The question here is at which share of Al replaced by Sc the volume per atom of Al3GaO6 (R3) reaches 9.1 Å³, to within 0.1 Å³. We answer it with SevenNet-0 calculations in SevenNet 0.13.0. We can run calculations at 0, 33.3, 66.7 and 100 % and at no other settings.

We start at 66.7 %, which gives 10.5 Å³. Too high, then, and with one run there is no telling which direction helps. A run at 100 % follows and yields 11.5 Å³. Drawing a straight line through the last two results puts the target at roughly 20 %. We therefore run at 33.3 %, the closest setting available, and get 9.8 Å³. A linear estimate from the last two runs gives about 6 %. The nearest setting we can use is 0 %, and it yields 9.1 Å³. This is within tolerance. The answer is 0 %, where the value is 9.1 Å³, found after four runs.